Selection among crystals of space group Pm by longitudinal speed of sound

This entry searches 10 crystals of space group Pm for a longitudinal speed of sound of 3.36 km/s. A deviation of 0.20 km/s is accepted. Each candidate is calculated in turn with PET-OMAD-S in UPET. Each candidate has a mean nearest-neighbour distance from earlier calculations. These values are collected in the table.

| candidate | mean nearest-neighbour distance (Å) |
|---|---|
| TaNbSe3 | 2.5642 |
| Hf2TiIrSi4 | 2.5034 |
| Cu4Bi3SbS8 | 2.3416 |
| GaInSeS | 2.4745 |
| Al2GaBP2N2 | 1.8666 |
| Pt3WSi4 | 2.4547 |
| HfSi7C8 | 1.8979 |
| Li6MoSiO8 | 1.7762 |
| Cd3Pt3Sn2 | 2.7142 |
| ScRh6Te2C2 | 2.1713 |

For crystals of space group Pm, the mean nearest-neighbour distance and the longitudinal speed of sound tend to move in opposite directions. A larger mean nearest-neighbour distance usually means a lower longitudinal speed of sound. The search uses this pattern.

The search starts with Li6MoSiO8. The result is 6.21 km/s.

The value is too high. The search moves to a larger mean nearest-neighbour distance. For ScRh6Te2C2, with 2.1713 Å, the result is 4.38 km/s.

The last two results, joined by a straight line, suggest a mean nearest-neighbour distance of about 2.3915 Å. Among those left, Cu4Bi3SbS8 (2.3416 Å) is closest, and it gives 3.80 km/s.

The linear estimate from the last two results is a mean nearest-neighbour distance of roughly 2.4708 Å. GaInSeS, with 2.4745 Å, is the closest of those left, and its result is 3.24 km/s.

This is the crystal sought. The search stops after four runs.